We want the density of TiVPb2S6 (Pmm2) to be 5.566 g/cm³, within 0.003 g/cm³, and vary the biaxial strain in the (001) plane to get there. The calculations use LDA in the unnamed code. Possible runs are restricted to the settings -0.8, 0, +0.8 and +1.6 %.

We start at 0 % and obtain 5.532 g/cm³.

That is lower than wanted, but from one run the direction is unclear. A run at −0.8 % gives 5.474 g/cm³.

A straight line through the last two runs reaches the target at about +0.47 %. The nearest available setting is +0.8 %, which gives 5.567 g/cm³.

This is within the tolerance, so the search stops here.

The runs made so far are gathered in the following table, in order.

```
strain (%)	density (g/cm³)
0	5.532
-0.8	5.474
0.8	5.567
```